### Finding the biaxial strain in the (0001) plane that gives InTe (P6_3/mmc) a target maximum zone-centre phonon frequency without LO shift

We want the maximum zone-centre phonon frequency without LO shift of InTe (P6_3/mmc) to come to 210.3 cm⁻¹, give or take 0.7 cm⁻¹, and we look for the biaxial strain in the (0001) plane that does this. Each run is a PBE+D3(BJ) calculation in VASP 6.6.1. Our choice is restricted to -3.6, -2.4, -1.2 and 0 %, because these are the only settings at which a run can be done.

The first run, at 0 %, gives 202.1 cm⁻¹.

With the first run at one end of the range giving too low a value, the search can only continue toward the other end. The next step is -2.4 %, which yields 209.1 cm⁻¹.

We moved in the right direction, just not far enough. The next run, at -3.6 %, gives 212.4 cm⁻¹.

No available setting meets the target. The neighbouring settings -3.6 % and -2.4 % bracket 210.3 cm⁻¹, yet neither result is within the tolerance. We keep -2.4 % as the closest, with 209.1 cm⁻¹, and note that a straight line between the two results crosses 210.3 cm⁻¹ at about -2.8 %.